**Biaxial strain in the (001) plane as a control on the mean nearest-neighbour distance of Zr3Hf2O10 (I4/mmm)**

We ask at which biaxial strain in the (001) plane the mean nearest-neighbour distance of Zr3Hf2O10 (I4/mmm) reaches 2.1984 Å, within 0.0009 Å, and answer with PBE calculations in VASP. Runs are available at -1.5, -1, -0.5 and 0 % and at no other setting.

At 0 %, the first calculation yields 2.2048 Å. With the value too high, the study turns to the side that the physics favours, because stretching a crystal usually moves its atoms apart. It runs -1 % and obtains 2.1928 Å. From the last two runs, a linear estimate puts the target at about -0.53 %. The run at -0.5 %, the nearest available setting, returns 2.1988 Å. That meets the target of 2.1984 Å within the tolerance, and the search stops after three runs.